Among 11 crystals that contain boron, which reaches a formation energy of -0.427 eV/atom to within 0.100 eV/atom? Calculations with VASP at the PBE+U level, one crystal at a time, decide it.

Listed below is the mean atomic mass of each candidate, already known:

| candidate | structure | mean atomic mass (u) |
|---|---|---|
| GdFeCo3B | P6/mmm | 67 |
| Rb3V3B2O12 | P31m | 31 |
| Eu2Re3B6 | C2/c | 84 |
| EuTmB12 | P4/mmm | 32 |
| Gd3Ni11Pd2B2 | Cmmm | 75 |
| EuOs4B4 | P4_2/n | 106 |
| Ca2MnB2O6 | P2_1/c | 23 |
| KFeBO3 | P2_12_12_1 | 26 |
| DyFe3B4O12 | R32 | 28 |
| Ba2NiB2O6 | C2/m | 41 |
| Gd2FeRh5B2 | P4/mbm | 91 |

Following earlier results for crystals that contain boron, in which a higher mean atomic mass mostly came with a higher formation energy, the choice is made accordingly.

Starting with Rb3V3B2O12, the formation energy comes out as -2.459 eV/atom. Since the value is too low, we pick Eu2Re3B6 with its higher mean atomic mass (84 u) and obtain -0.264 eV/atom. The last two results, joined by a straight line, suggest a mean atomic mass of roughly 80 u. The remaining candidate nearest to it, Gd3Ni11Pd2B2 at 75 u, yields -0.420 eV/atom. That matches -0.427 eV/atom within tolerance, and this crystal is the one looked for, found after three runs.